Of 8 sheets that contain selenium, one is sought whose electron affinity comes to 5.104 eV, within 0.050 eV. Each candidate is calculated in turn with LDA in CP2K. All structures come from an earlier relaxation with r2SCAN+D3(BJ).

The table gives the band gap of the candidates, known from earlier calculations.

```json
[
  {"candidate": "AgBiP2Se6", "form": "2 layers", "band gap (eV)": 1.212},
  {"candidate": "ZrSn3Se8", "form": "2 layers", "band gap (eV)": 0.195},
  {"candidate": "AlIn3Se4", "form": "single layer", "band gap (eV)": 1.546},
  {"candidate": "Sb6Te7Se2", "form": "2 layers", "band gap (eV)": 0.456},
  {"candidate": "Mo5Te2Se8", "form": "2 layers", "band gap (eV)": 1.137},
  {"candidate": "MoSeS", "form": "3 layers", "band gap (eV)": 1.041},
  {"candidate": "Bi2Sb2Te5Se", "form": "single layer", "band gap (eV)": 0.668},
  {"candidate": "GaSe", "form": "3 layers", "band gap (eV)": 1.177}
]
```

Among sheets that contain selenium, a larger band gap has mostly gone with a smaller electron affinity in earlier results, and the search uses this as a guide.

First comes MoSeS. Its electron affinity is 4.175 eV. To raise the result, a crystal with a smaller band gap is taken: Sb6Te7Se2 (0.456 eV). Its result is 4.707 eV. The value is too low. With a smaller band gap of 0.195 eV, ZrSn3Se8 is next and gives 5.991 eV. After three runs, no crystal has been found. The results and the guiding rule place the band gap of the wanted crystal between 0.195 eV and 0.456 eV. None of the remaining candidates has a band gap in this interval. The nearest value, 4.707 eV, belongs to Sb6Te7Se2.